For SnSiO4 (C222_1), the question is what strain along [100] under uniaxial stress gives a volume per atom of 17.53 Å³, within 0.01 Å³. Runs at different settings were calculated in VASP 6.6.1 with PBE. Calculations can only be carried out at the following settings: 0, +0.8, +1.6 and +2.4 %.

A first run is made at 0 %, and it gives 17.45 Å³. Because stretching a crystal usually gives it more volume, and the value at this point is too low, it makes sense to move to +0.8 %. This run gave 17.53 Å³. This meets the target of 17.53 Å³ within the tolerance, and the search ends.